A target effective hole mass among crystals that contain hydrogen

Which of these 10 crystals that contain hydrogen has an effective hole mass of 3.1 mₑ, give or take 0.1 mₑ? We go through them one by one, computing the effective hole mass with mBJ in VASP. The starting point is a set of structures relaxed with r2SCAN, a different method from the one behind these results. Here is the minimum direct gap for each candidate, taken from earlier calculations:

| candidate | structure | minimum direct gap (eV) |
|---|---|---|
| LuGe3H3O6 | R3m | 3.2 |
| YGe3H3O6 | R3m | 3.1 |
| Sc2H2C | I-4m2 | 2.0 |
| Y2H2C | I-4m2 | 2.1 |
| Zn2PHS5 | P-1 | 3.2 |
| SnH5CI3N2 | Amm2 | 1.2 |
| CaMgHN | I-4m2 | 2.8 |
| Lu2H2C | I-4m2 | 2.3 |
| Rb2CaH4 | I4/mmm | 5.3 |
| La2H2C | I-4m2 | 1.5 |

Earlier results for crystals that contain hydrogen show that a larger minimum direct gap mostly goes with a larger effective hole mass, and we use that to pick the next candidate. First up is CaMgHN, which gives 1.1 mₑ. The value is too low. The next choice is therefore Rb2CaH4, which has a larger minimum direct gap of 5.3 eV, and its result is 3.1 mₑ. With that result, close to 3.1 mₑ, this crystal is the one the search was looking for.